Which of the sheets that contain lead has the wanted band gap

One at a time, 8 sheets that contain lead are calculated with r2SCAN+D3(BJ) in VASP 6.6.1 until one has a band gap of 2.778 eV, within 0.100 eV. The mean nearest-neighbour distance of every candidate is already known from earlier calculations. The values are these.

<table>
<tr><th>candidate</th><th>form</th><th>mean nearest-neighbour distance (Å)</th></tr>
<tr><td>ZrPbBr6</td><td>single layer</td><td>2.6873</td></tr>
<tr><td>HgPbSe2</td><td>single layer</td><td>2.7027</td></tr>
<tr><td>PbI2</td><td>3 layers</td><td>3.2433</td></tr>
<tr><td>HgPbTe2</td><td>2 layers</td><td>2.8895</td></tr>
<tr><td>SnPbI6</td><td>single layer</td><td>2.9329</td></tr>
<tr><td>CdPbTe2</td><td>2 layers</td><td>2.8812</td></tr>
<tr><td>PbO</td><td>2 layers</td><td>2.2277</td></tr>
<tr><td>PbF4</td><td>single layer</td><td>2.0425</td></tr>
</table>

For sheets that contain lead, earlier results link a larger mean nearest-neighbour distance with a smaller band gap in most cases. That trend steers the choice of candidate.

For HgPbSe2, the first candidate, the band gap is 0.628 eV.

Since the value is too low, PbF4 is chosen for its smaller mean nearest-neighbour distance of 2.0425 Å. Its result is 3.361 eV.

On a linear estimate the target needs a mean nearest-neighbour distance of about 2.1833 Å. Among the remaining candidates, PbO is closest at 2.2277 Å. Its result is 2.833 eV.

This is the crystal that was looked for, so the search ends here.